**Search for a target effective electron mass among crystals that contain gallium**

Among 8 crystals that contain gallium, a crystal with an effective electron mass within 0.01 mₑ of 0.33 mₑ is sought. Each candidate is calculated in turn with PBEsol+D3, using GPAW 26.7.0. All calculations start from structures relaxed with PBE.

The minimum direct gap of each candidate, known from earlier calculations, is listed below.

```json
[
  {"candidate": "Mg2Al3GaO8", "structure": "C2/m", "minimum direct gap (eV)": 3.7},
  {"candidate": "Ga2CdSe4", "structure": "I-4", "minimum direct gap (eV)": 1.3},
  {"candidate": "Zn2Al2GaInO8", "structure": "Pm", "minimum direct gap (eV)": 1.7},
  {"candidate": "Ga3PO7", "structure": "R3m", "minimum direct gap (eV)": 3.0},
  {"candidate": "AlGa2As2P", "structure": "Imm2", "minimum direct gap (eV)": 0.9},
  {"candidate": "AlGaInN3", "structure": "Cm", "minimum direct gap (eV)": 1.2},
  {"candidate": "GaAlAs2", "structure": "P-4m2", "minimum direct gap (eV)": 0.8},
  {"candidate": "GaAlN2", "structure": "P3m1", "minimum direct gap (eV)": 2.6}
]
```

Among crystals that contain gallium, a larger minimum direct gap has mostly gone with a larger effective electron mass in earlier results, and the search uses this as a guide. For the first candidate, Ga2CdSe4, the effective electron mass comes out as 0.13 mₑ. Below the target, the search moves to a larger minimum direct gap and takes Ga3PO7 (3.0 eV). This gives 0.32 mₑ. This crystal meets the target of 0.33 mₑ within the tolerance, and the search stops.